## Search over pressure for a target volume per atom of GaCuSeO (P3m1)

Runs with MACE-MPA-0 in MACE were carried out on GaCuSeO (P3m1) to find the pressure that gives a volume per atom of 15.3 Å³, within 0.1 Å³. The runs are limited to 0, 2.5, 5, 7.5 and 10 GPa, and no other settings can be calculated.

A first run was made at 0 GPa, giving 17.4 Å³. With the value so far being too high, the search is moved towards 5 GPa, because pressure lowers the volume per atom. This run gives 16.2 Å³.

The next run was made further along, at 7.5 GPa, because the last step had not gone far enough. It gave 15.7 Å³. The linear estimate based on the last two runs is about 9.5 GPa. Since 10 GPa is the nearest available setting, it was chosen, giving 15.3 Å³. The value is accepted, since it falls within the tolerance of the target. The search ends after four runs.